# A search of crystals that contain silicon for a prescribed longitudinal speed of sound

Among 13 crystals that contain silicon, we seek a crystal whose longitudinal speed of sound equals 7.52 km/s to within 0.10 km/s. Candidates are calculated one after the other with MACE-MPA-0, using MACE.

Values of the volume per atom are available for every candidate from prior calculations. They are given in the table.

```
candidate    structure  volume per atom (Å³)
TaNi2Si2        I4/mmm                 12.74
Ba2CrSi2O8        P4bm                 15.05
NbCo6Si6        P6/mmm                 11.76
Zn4SiGe3O12         R3                  9.65
HfTiSiSnO8        Pmmm                 11.12
Si2Ge3Sn2C        Pmm2                 21.59
SnSiO4          C222_1                 17.93
Si2Ge2SnPb          Cm                 26.64
CoNi3Si3Ge          Pm                 12.33
ZrSi3Ge2N8        C2/m                 10.04
CoPtSiGe        Pmn2_1                 14.29
Zr4CoNi3Si4         Pm                 15.06
Ti2TaSiC2         P3m1                 12.27
```

Among crystals that contain silicon, a larger volume per atom has mostly gone with a lower longitudinal speed of sound in earlier results, and the choice is made accordingly.

The search begins with Zr4CoNi3Si4. Its longitudinal speed of sound is 6.42 km/s. The value lies below the target. Choosing a smaller volume per atom, the next candidate is NbCo6Si6 at 11.76 Å³, giving 7.25 km/s. The last two results, connected by a straight line, point to a volume per atom of about 10.69 Å³. The next candidate is therefore HfTiSiSnO8, whose volume per atom of 11.12 Å³ is closest. Its result is 7.46 km/s. This crystal is therefore the one sought, and the search ends.